Calculations with r2SCAN, performed in VASP, are used to determine the pressure at which AlH3 (R-3c) attains a mean nearest-neighbour distance of 1.6988 Å, to within 0.0009 Å. The set of settings at which calculations were possible is limited to 0, 1.5, 3 and 4.5 GPa.

The search begins at 0 GPa, where the value obtained is 1.7054 Å. The value obtained so far is too high. Since pressure usually brings the atoms closer together, the next run uses 3 GPa, which gives 1.6925 Å. A straight line through the preceding two runs meets the target at approximately 1.5 GPa. Since 1.5 GPa is the nearest setting available, the calculation is made there, giving 1.6986 Å. The result is therefore within the tolerance, and the search concludes.